# The shortest interatomic distance of TaS2 (CdI2 type) as a function of pressure

We look for the pressure at which the shortest interatomic distance of TaS2 (CdI2 type) reaches 2.319 Å, within 0.009 Å, using PBE+D3(BJ) in the unnamed plane-wave code. Runs can only be done at -2, -1, 0, 3, 7, 15, 30, 50, 75 and 100 GPa.

At 0 GPa, the first result is 2.466 Å.

So far the result is too high. Given that pressure usually brings the atoms closer together, 7 GPa is the natural next step, and it gives 2.441 Å.

Next, a linear estimate: about 41.2 GPa. The nearest available setting is 50 GPa, and it gives 2.355 Å.

A straight line through the last two runs reaches the target at about 68.0 GPa. The nearest available setting is 75 GPa, which gives 2.324 Å.

The target of 2.319 Å is thus met within the tolerance after four runs.